# Finding the share of Si replaced by C that gives Si (diamond) a target lattice parameter a

Here we search for the share of Si replaced by C that brings the lattice parameter a of Si (diamond) to 5.508 Å within 0.090 Å, using PET-OMat-S in UPET 0.3.1. Only 0, 37.5, 62.5, 87.5 and 100 % can be chosen as settings for a run.

The first run, at 62.5 %, gives 4.202 Å. Too low. With only one point we do not yet know which way to move, so we run at 37.5 % and get 4.666 Å. The last step went the right way but not far enough, so we go further, to 0 %. This gives 5.467 Å. This matches the target of 5.508 Å within the tolerance, so the search stops after three runs.